The search ran over 11 crystals that contain tin, looking for a formation energy of −1.3241 eV/atom within 0.0700 eV/atom. Candidates were calculated one after another with PBE in the unnamed plane-wave code.

The table below gave the mean nearest-neighbour distance for every candidate, taken from earlier calculations.

| candidate | mean nearest-neighbour distance (Å) |
|---|---|
| PtSnSe2S2 (Imm2) | 2.49 |
| Sn4AsP3 (Pm-3m) | 2.83 |
| Ni3Sn (Fm-3m) | 2.57 |
| Zn2SiSnO6 (R3) | 1.88 |
| Cu2SnF6 (P-31m) | 2.12 |
| Na6ZnSn2 (C2/m) | 3.01 |
| Ge4Sn (C2/m) | 2.53 |
| Al2Sn (Pnnm) | 2.71 |
| SnO2 (P6_222) | 1.95 |
| SnSO5 (Pnma) | 1.60 |
| SnO2 (fluorite) | 2.23 |

For crystals that contain tin, earlier results suggested that when the mean nearest-neighbour distance was larger, the formation energy was mostly higher too. That steered the choice.

We started with Cu2SnF6, which gave −1.7548 eV/atom. Since the result was below the target, we moved to a larger mean nearest-neighbour distance and took SnO2 (fluorite) (2.23 Å), which gave −1.3606 eV/atom. So SnO2 (fluorite) met the target, at −1.3606 eV/atom.